Which of the crystals of three elements has the wanted effective hole mass

Which of 12 crystals of three elements has an effective hole mass of 0.43 mₑ, within 0.07 mₑ? We calculate the effective hole mass for one candidate at a time, using r2SCAN in GPAW. We start from values found in earlier calculations. The following table gives the band gap for each candidate.

```json
[
  {"candidate": "Al4As3P (Amm2)", "band gap (eV)": 1.655},
  {"candidate": "Mg2As2O7 (C2/m)", "band gap (eV)": 4.253},
  {"candidate": "MoPb2O5 (C2/m)", "band gap (eV)": 3.017},
  {"candidate": "RbGeI3 (R3m)", "band gap (eV)": 1.041},
  {"candidate": "Sc3C2I (P-3m1)", "band gap (eV)": 0.645},
  {"candidate": "SiSn3O8 (C2/m)", "band gap (eV)": 2.153},
  {"candidate": "Na6ZnS4 (P6_3mc)", "band gap (eV)": 2.733},
  {"candidate": "K3SbCl6 (Fm-3m)", "band gap (eV)": 3.674},
  {"candidate": "Si5SnC6 (R3)", "band gap (eV)": 2.754},
  {"candidate": "LuNiSb (half-Heusler)", "band gap (eV)": 0.311},
  {"candidate": "Zn3CdO4 (Amm2)", "band gap (eV)": 0.727},
  {"candidate": "Cs4TeSe5 (Cm)", "band gap (eV)": 1.074}
]
```

Earlier results for crystals of three elements show that those with a larger band gap mostly have a larger effective hole mass. We use this to guide the choice.

1. First in line is Cs4TeSe5. The calculated effective hole mass is 2.19 mₑ.
2. That is too high, so next we pick a crystal with a smaller band gap: LuNiSb, at 0.311 eV. It gives 0.21 mₑ.
3. A linear estimate from the last two results points to a band gap of about 0.396 eV. Among the remaining crystals, Sc3C2I is closest at 0.645 eV, and it yields 0.40 mₑ.

We are now within the tolerance, so this is the crystal the search was meant to find.